# Tuning the volume per atom of MnZn3 (P4/mmm) by biaxial strain in the (100) plane

This brief looks for the biaxial strain in the (100) plane at which MnZn3 (P4/mmm) has a volume per atom of 14.14 Å³, to within 0.02 Å³. The calculations use PBE and are run with GPAW. For reference, the available settings are 0, +0.75, +1.5 and +2.25 %, and no others.

The first run, at +0.75 %, gives 13.90 Å³. The value so far is too low. Since stretching a crystal usually gives it more volume, the next run moves to +1.5 %, which gives 14.02 Å³. The last two points define a straight line that meets the target at about +2.25 %. At +2.25 %, the closest available setting, the value is 14.14 Å³. That is close enough to the target of 14.14 Å³, and the search stops here.